For a set of 14 crystals of space group I4/mmm, a candidate with an elastic constant C44 of 51.1 GPa, within 5.0 GPa, was sought. The calculations were performed with GPAW and LDA, one candidate at a time.

For each candidate, the mean nearest-neighbour distance obtained in earlier calculations is summarized in the table below.

```
candidate   mean nearest-neighbour distance (Å)
TaW2                                     2.7235
Si                                       2.3275
NbW2                                     2.7231
W2Mo                                     2.7047
SrCu2Se2                                 2.6004
Sr2Hg                                    3.3237
Au                                       2.8264
C                                        1.5065
BaPd2P2                                  2.5830
CuAgSn                                   2.6570
Ga                                       2.8870
In                                       3.2226
SnPb2TeSe2                               2.9961
Ge                                       2.4273
```

Candidates were selected with the help of earlier results for crystals of space group I4/mmm, which show that a larger mean nearest-neighbour distance mostly coincides with a lower elastic constant C44.

The calculation for Ga, chosen as the first candidate, yielded 9.9 GPa. Since the value fell short of the target, TaW2, with a smaller mean nearest-neighbour distance of 2.7235 Å, was calculated next, yielding 126.4 GPa. Fitting a straight line to the last two results pointed to a mean nearest-neighbour distance of about 2.8292 Å. Next was Au, with 2.8264 Å, the nearest available. Result: 46.3 GPa. With this value, the crystal sought was found, and no further candidates were examined.